The question is at which pressure the density of Pd (fcc) reaches 12.36 g/cm³, within 0.02 g/cm³, and revTPSS calculations in VASP are used to find it. We can run the calculation at 0, 1.5, 3, 4.5 and 6 GPa and at no other setting.

The search begins at 0 GPa, which gives 12.12 g/cm³. At this point the result is too low. We know that pressure raises the density, so the search moves to 1.5 GPa, and that run gives 12.21 g/cm³. From a straight line through the last two runs, the target should be met at around 4.0 GPa. The closest setting is 4.5 GPa, and it gives 12.37 g/cm³. That falls within the tolerance, so no further runs are needed.